## Share of Al replaced by Ga required for a target lattice parameter c in AlN (wurtzite)

For AlN (wurtzite), runs with PET-OMat-S in UPET were used to locate the share of Al replaced by Ga that gives a lattice parameter c of 5.2216 Å ± 0.0100 Å. The search is restricted to the computed settings, namely 0, 25, 50, 87.5 and 100 %.

Starting at 25 %, the value obtained is 5.0765 Å. The value is too low, and a single point does not indicate the direction of change. A second run at 50 % gives 5.1358 Å. From the last two points, a linear estimate puts the target at roughly 86 %. The nearest setting is 87.5 %, where the result is 5.2148 Å. This value lies within the tolerance of the target, and the search stops after three runs.

A complete list of the runs described above follows, arranged in the order of execution.

```
share replaced (%)   c (Å)
25                  5.0765
50                  5.1358
87.5                5.2148
```